You want to know which of 14 crystals of four elements comes to an effective hole mass of 0.443 mₑ, give or take 0.020 mₑ. I work through them one at a time with PBE+D3(BJ) in GPAW. Before these calculations, PBEsol serves to relax the crystal structures. We already have the minimum direct gap for every candidate from earlier calculations. They are:

| candidate | minimum direct gap (eV) |
|---|---|
| MgZn2CdS4 (P3m1) | 1.713 |
| Zn6BeHgS8 (P3m1) | 1.280 |
| Ga2InAsP2 (Imm2) | 0.779 |
| LaAlGaSb3 (P3m1) | 0.442 |
| Al2Ga3InP6 (P-4m2) | 1.499 |
| GaInCu2S4 (I-4) | 0.462 |
| Rb2SeI3Cl3 (R3m) | 1.458 |
| Mg6Cd2Se3S5 (P3m1) | 1.429 |
| Al2In2SbP3 (Cmm2) | 0.439 |
| AlGa2As2P (C2) | 1.347 |
| In4TeSeS2 (Pm) | 1.181 |
| Al3GaSb3As (Cm) | 0.459 |
| Zn2GaCuS4 (I-42m) | 1.351 |
| Ga4In2AsP5 (Cm) | 0.614 |

For crystals of four elements, earlier results show the minimum direct gap and the effective hole mass mostly rising together. I use this to pick the next candidate. The first candidate is Ga4In2AsP5, with an effective hole mass of 0.213 mₑ. The result falls short, so a crystal with a larger minimum direct gap comes next. For In4TeSeS2 (1.181 eV) I get 0.374 mₑ. The linear estimate from the last two results points to a minimum direct gap of about 1.424 eV. Mg6Cd2Se3S5 is nearest among those left, with 1.429 eV, and comes out at 0.450 mₑ. This meets the target 0.443 mₑ within the tolerance, and the search ends with this crystal.